The target is a band gap of 1.959 eV for ZnS (P6_3mc), with a tolerance of 0.006 eV. The setting varied is shear strain between [11-20] and [1-100], and each point is calculated with LDA in GPAW 26.7.0. The crystal structures had been relaxed with PBEsol before these calculations. The accessible settings are limited to 0, +1.5, +3 and +4.5 %.

At +1.5 %, the first calculation yields 2.001 eV. The result is above the target. A run at +4.5 % shows which way to move, giving 1.921 eV. A straight line through the last two runs reaches the target at about +3.1 %. The nearest available setting is +3 %, which gives 1.963 eV. This meets the target within the tolerance, which ends the search.